Sought: one of 11 crystals of space group I-4 with a band gap of 2.714 eV, within 0.200 eV. Candidates are calculated one at a time with LAK in VASP. Values of the mean nearest-neighbour distance, taken from earlier calculations, are listed for all candidates.

```
candidate   mean nearest-neighbour distance (Å)
BeTeO4                                     1.66
Ba2WTeO8                                   1.97
BaSrAgSbO6                                 2.15
Ca2WTeO8                                   1.93
LiLaMo2O8                                  1.90
BaSrW2O8                                   1.95
K2BaGeO4                                   2.12
Cd2SnPbP4                                  2.58
Sr2WTeO8                                   1.95
WMoPb2O8                                   1.93
SiGeO4                                     1.64
```

For crystals of space group I-4, earlier results link a larger mean nearest-neighbour distance to a smaller band gap in most cases. The choice follows this rule.

The first candidate is BaSrW2O8, with a band gap of 4.954 eV. This is too high, so the next candidate has a larger mean nearest-neighbour distance: BaSrAgSbO6, with 2.15 Å. It gives 0.994 eV. The last two results, joined by a straight line, suggest a mean nearest-neighbour distance of about 2.06 Å. The nearest candidate still available is K2BaGeO4 at 2.12 Å. It gives 3.202 eV. No candidate was found for the target of 2.714 eV. The expected mean nearest-neighbour distance lies between 2.12 Å and 2.15 Å, as set by the results and the search rule, and no untried candidate has a value there. K2BaGeO4 came closest, with 3.202 eV.